### Screening crystals that contain indium for a chosen effective electron mass

Which of these 10 crystals that contain indium has an effective electron mass of 0.394 mₑ, within 0.020 mₑ? To answer that, the candidates were calculated one at a time with LDA in CP2K. The table below lists the band gap for each candidate, as known from earlier calculations.

| candidate | structure | band gap (eV) |
|---|---|---|
| ScInO3 | R3c | 2.85 |
| Sc2AlIn2N5 | R3m | 1.69 |
| Al3InO6 | R-3 | 3.83 |
| InBN2 | P3m1 | 0.93 |
| Al2GaIn2Sb5 | Imm2 | 0.43 |
| Sc3Ga2InN6 | C2 | 1.56 |
| ScGa2InO6 | P-3m1 | 2.13 |
| AlInO3 | Cm | 2.04 |
| YInAg2Te4 | I-4 | 1.04 |
| Al2In2SbAsP2 | Pm | 0.42 |

A helpful pattern from earlier work on crystals that contain indium is that those with a larger band gap mostly have a larger effective electron mass. We can use that to decide which candidate to try.

For the first run I took Al2GaIn2Sb5, and the result is 0.034 mₑ. Too low, so the next choice is a crystal whose band gap is larger. That is ScInO3, at 2.85 eV, and it comes out at 0.402 mₑ. This crystal is the answer, since its result is within the tolerance of the target.